The aim is to find the biaxial strain in the (001) plane at which the density of ZrTi7N8 (C2/m) comes to 6.00 g/cm³, within 0.01 g/cm³, using GFN1-xTB calculations in tblite. Calculations can be carried out only at the following settings: -1, -0.5, 0, +0.5 and +1 %.

A first run at 0 % yields 6.07 g/cm³. At this stage the value is too high. Given that stretching a crystal usually lowers its density, +0.5 % is the setting to try next, and it gives 6.04 g/cm³. The last two runs, joined by a straight line, put the target near +1.17 %. +1 % is the closest available setting and gives 6.00 g/cm³. That result lies within the tolerance, so the search stops here after three runs.